Picking one of the crystals of space group P3m1 that contain nitrogen by its elastic constant C33

Among 12 crystals of space group P3m1 that contain nitrogen, we want one whose elastic constant C33 is 281 GPa, within 20 GPa. The elastic constant C33 comes from MACE-MPA-0 calculations in MACE 0.3.16, one crystal at a time.

Here is the formation energy for each candidate, taken from earlier calculations.

```
candidate   formation energy (eV/atom)
NbMoN                            −0.50
HgSiN2                            0.14
HgSiSbN                           0.34
AlGa3In4N8                       −0.28
AlGaIn6N8                        −0.21
V3CrMoN5                         −0.77
Al2B4PN5                         −0.68
NbMo7N8                          −0.45
Hf2NbC2N                         −1.14
YGa4InN6                         −0.48
Ti2TaCN2                         −0.98
In4SbAsN2                         0.18
```

For crystals of space group P3m1 that contain nitrogen, earlier results show that a higher formation energy mostly goes with a lower elastic constant C33. We use this to pick the next candidate.

Candidate 1 is AlGaIn6N8. We get an elastic constant C33 of 241 GPa.

The result is too low, so we go to a lower formation energy. The next candidate is NbMo7N8 (formation energy −0.45 eV/atom). We get 795 GPa.

A linear estimate from the last two results gives a formation energy of about −0.23 eV/atom. Among the crystals left, AlGa3In4N8 is nearest, at −0.28 eV/atom. It gives 259 GPa.

The target was 281 GPa. Based on the results and the rule behind the search, the formation energy of the wanted crystal should lie between −0.45 eV/atom and −0.28 eV/atom. No candidate left to try has a formation energy there. The nearest value came from AlGa3In4N8: 259 GPa.